Distance to the site's neighbours of Al2Ga2SnO8 (C2/m) as a function of share of O replaced by Cl

Goal: find the share of O replaced by Cl at which Al2Ga2SnO8 (C2/m) has a distance to the site's neighbours of 2.1662 Å, within 0.0900 Å. We use r2SCAN calculations in the unnamed plane-wave code. Values are available at 0, 2.5, 4.17 and 6.25 %. Other settings have no entries.

First run: at 6.25 %, 2.4702 Å. The first result, from an end setting, was too high. Settings on one side are all that is left. We try 4.17 % next. The result is 2.4241 Å.

Still short of the target. We continue in the same direction to 0 %, which gives 1.9589 Å. A straight line through the last two runs reaches the target at about 1.9 %. The nearest available setting is 2.5 %. It gives 2.4117 Å. No available setting works. 0 % gives a result on one side of 2.1662 Å and 2.5 % on the other. They are neighbours. Both miss the tolerance. The nearest result is 1.9589 Å, from 0 %. Interpolating between the two gives about 1.1 %.